Calculations with SevenNet-0 in SevenNet were performed for one candidate at a time, to identify which of 11 crystals of space group R3m that contain antimony has a longitudinal speed of sound of 3.89 km/s within 0.05 km/s.

Values of the volume per atom from earlier calculations are collected below for all candidates.

```
candidate,volume per atom (Å³)
AlGaSbAs,27.0
Ti2FeCoSb2,17.1
GaIn3Sb2P2,29.6
Ga7Sb2P5,22.9
SrZrNi2Sb2,23.3
GaAlSb2,30.2
In7Ni4Sb,20.0
AlInBiSb,35.2
Al2Ga5Sb4As3,27.3
Al7Sb2P5,22.9
In7Sb2P5,29.1
```

Within crystals of space group R3m that contain antimony, earlier results link a larger volume per atom to a lower longitudinal speed of sound in most cases. The candidates were chosen on this basis. For AlGaSbAs, the first candidate, the calculated longitudinal speed of sound is 4.10 km/s. This is above the target, so a crystal with a larger volume per atom was chosen next: In7Sb2P5, whose volume per atom is 29.1 Å³. It gives 3.63 km/s. Connecting the last two results by a straight line gives a volume per atom of about 27.9 Å³ for the target. The next candidate, Al2Ga5Sb4As3 (27.3 Å³), gives 3.87 km/s. The result matches the target of 3.89 km/s within the tolerance, so this is the crystal sought.